## Tuning the volume per atom of AlGa2P3 (Cmc2_1) by biaxial strain in the (100) plane

It is to be determined at which biaxial strain in the (100) plane the volume per atom of AlGa2P3 (Cmc2_1) reaches 21.164 Å³, within 0.040 Å³. This is answered by calculations with PET-OMat-S in UPET 0.3.1. The available settings are limited to 0, +0.8, +1.6 and +2.4 %, and no runs are possible at other values.

Starting at 0 %, the first result is 20.891 Å³. The value obtained so far is too low. Since stretching a crystal usually gives it more volume, the next run is made with +0.8 %, which gives 21.136 Å³. With this result inside the tolerance, the search is complete after two runs.